Finding a wanted estimated Vickers hardness within crystals that contain antimony

Which of 14 crystals that contain antimony has an estimated Vickers hardness of 3.81 GPa, within 0.10 GPa? To answer this, MACE-MPA-0 calculations in MACE were run for one candidate at a time. For reference, the candidates' bulk moduli from earlier calculations were as follows.

```
candidate	structure	bulk modulus (GPa)
GaB3Sb3P	R3m	97
Ga4SbAs3	P-43m	54
InBSbAs	R3m	56
Al3InSb2As2	Amm2	54
Ga2InSbAs2	I-4m2	51
In2SbP	P3m1	50
Ga2In2Sb3As	Amm2	45
Ga5SbP4	I-4	74
AlGaInSb3	Pmn2_1	46
Al2B2SbP3	Fmm2	87
In4SbAs2P	Pmm2	51
AlGa3InSb5	Imm2	48
Ga4SbAsP2	Cm	63
AlSb	Pa-3	49
```

The choice of candidates followed a trend seen in earlier results for crystals that contain antimony: where the bulk modulus was higher, the estimated Vickers hardness was mostly higher as well.

First, AlSb was calculated. Its estimated Vickers hardness came out as 3.44 GPa. The result lay below the target. The next candidate, Ga4SbAs3, had a higher bulk modulus (54 GPa) and gave 4.18 GPa. Above target, so the search moved to a lower bulk modulus: In2SbP (50 GPa) gave 2.97 GPa. Below target, so the search moved to a higher bulk modulus: Ga2InSbAs2 (51 GPa) gave 3.75 GPa. The match was found here, after four runs.